Which crystal to pick among crystals of space group P3m1 for a target minimum optical phonon frequency

Using PET-MAD-S 1.6 in UPET, the minimum optical phonon frequency was calculated for one candidate at a time, to find which of 13 crystals of space group P3m1 reaches 82 cm⁻¹, within 6 cm⁻¹.

The bulk modulus of each candidate is known from earlier calculations and listed below.

| candidate | bulk modulus (GPa) |
|---|---|
| TaNb2CN2 | 263 |
| Ta2Nb3VN6 | 291 |
| AlB3AsP3 | 119 |
| B3P2N | 203 |
| Mg2Cd2HgSe5 | 48 |
| Si5SnC6 | 196 |
| Mg3Hg3Te4Se2 | 41 |
| Cd5HgTe3S3 | 45 |
| TaWGe | 179 |
| TiTaNbC3 | 237 |
| TaAlCN | 203 |
| Zn2CdTe2Se | 45 |
| AlIn3SbAs3 | 55 |

For crystals of space group P3m1, previous calculations suggest a simple rule: where the bulk modulus is higher, the minimum optical phonon frequency is mostly higher. The next candidate is picked accordingly.

The first candidate is Si5SnC6, whose minimum optical phonon frequency comes out at 92 cm⁻¹. The result lies above the target. We therefore moved to a lower bulk modulus and tried TaWGe (179 GPa), which gives 85 cm⁻¹. This crystal is the one we were looking for, so the search stops here.